# Choosing the biaxial strain in the (0001) plane for a target volume per atom in NbReSe2S2 (R3m)

This section looks for the biaxial strain in the (0001) plane that brings the volume per atom of NbReSe2S2 (R3m) to 19.40 Å³ within 0.07 Å³. Each run is a PBE+D3(BJ) calculation in VASP 6.6.1. Calculations are limited to this set: 0, +1, +2 and +3 %.

The first run, at 0 %, gives 18.55 Å³. It helps to remember that stretching a crystal usually gives it more volume. Our value is too low, so +1 % is the next setting on the right side, and it gives 18.88 Å³. The linear estimate from the last two runs is about +2.6 %. At +3 %, the nearest available setting, we get 19.56 Å³. With the target between the results at +1 % and +3 %, the next setting is +2 %, which gives 19.22 Å³. No available setting hits the target. The settings +2 % and +3 % are neighbours, and 19.40 Å³ falls between their results without either coming close enough. The best we have is +3 %, which gives 19.56 Å³. Interpolating linearly between them, the target would be reached at about +2.5 %.